For PtAs2 (Pa-3), the share of Pt replaced by Ni is sought at which the mean nearest-neighbour distance comes to 2.3913 Å, with a tolerance of 0.0040 Å. The runs are PBEsol calculations performed in the unnamed plane-wave code. Calculations can be carried out only at 0, 25, 50, 75 and 100 %.

Starting at 25 %, the calculation returns 2.4149 Å. As the result is too high and its dependence on the setting is not yet known, a second run follows at 50 %, which yields 2.3911 Å. Since this is within the tolerance, the search terminates here, having required two runs.